At what pressure does the volume per atom of SnSiO4 (Cmmm) come to 9.616 Å³ (within 0.020 Å³)? To find out, we ran PBEsol calculations in Quantum ESPRESSO. The available settings are 0, 2, 4 and 8 GPa, and no others can be run.

The first result, at 0 GPa, is 9.934 Å³. The value so far is too high. Since pressure lowers the volume per atom, the next setting to try is 2 GPa, and it gives 9.853 Å³. A linear estimate based on the last two runs lands at about 7.9 GPa. The run at the nearest setting, 8 GPa, gives 9.630 Å³. This falls inside the tolerance, so the search is finished.